The question is which share of In replaced by Al brings the mean nearest-neighbour distance of AgInTe2 (I-42d) to 2.672 Å, within 0.004 Å. Calculations with r2SCAN in VASP answer it. The available settings are 0, 25, 50, 75 and 100 %. No others can be run.

Starting at 25 % yields 2.748 Å.

The result lies above the target. With one point, the trend is unknown. The next run, at 50 %, gives 2.699 Å.

A straight line through the last two results points to roughly 64 %. The next run uses 75 %, the nearest setting. It yields 2.684 Å.

Fitting a straight line to the last two points puts the target at about 95 %. The run at 100 %, the nearest option, gives 2.674 Å.

This is within the tolerance. The search ends.

For reference, each run from the steps above is listed here in sequence.

```
share replaced (%)  mean nearest-neighbour distance (Å)
25                                                2.748
50                                                2.699
75                                                2.684
100                                               2.674
```